In this section I try to find which of 12 crystals of four elements has a band gap of 1.0 eV to within 0.1 eV, calculating the band gap of one candidate after another with PBE+D3(BJ) in GPAW. Before these calculations, the structures of the crystals had been relaxed with a different method, PBE. For each candidate, the mean atomic mass is already known, as shown in the table below.

| candidate | structure | mean atomic mass (u) |
|---|---|---|
| Cd2SeSO8 | Amm2 | 38.7 |
| Na6BrClO2 | P4/mmm | 28.5 |
| MgZnCdTe3 | P3m1 | 97.5 |
| In3SbPN | P3m1 | 85.2 |
| AlGa4In3As8 | Pm | 78.1 |
| K2HgSiSe4 | I-4 | 77.8 |
| Al2GaBN4 | I-4 | 23.8 |
| AlGa3Sb2P2 | Pmm2 | 67.7 |
| AlB2AsP2 | P3m1 | 30.9 |
| Si2GeSnO8 | Pm | 31.3 |
| Sr2AlIn3S8 | Pm | 57.4 |
| RbBiP2Se6 | P2_1 | 83.0 |

Previous results for crystals of four elements reveal a tendency for a higher mean atomic mass to accompany a smaller band gap, and the candidates were chosen with this in mind.

I started with RbBiP2Se6, and its band gap comes out as 1.9 eV. The result is too high, which points to a higher mean atomic mass. The next candidate is therefore MgZnCdTe3, with a mean atomic mass of 97.5 u, and it gives 1.0 eV. As this falls within the allowed deviation from 1.0 eV, this crystal is the one that was sought, and the search stopped here.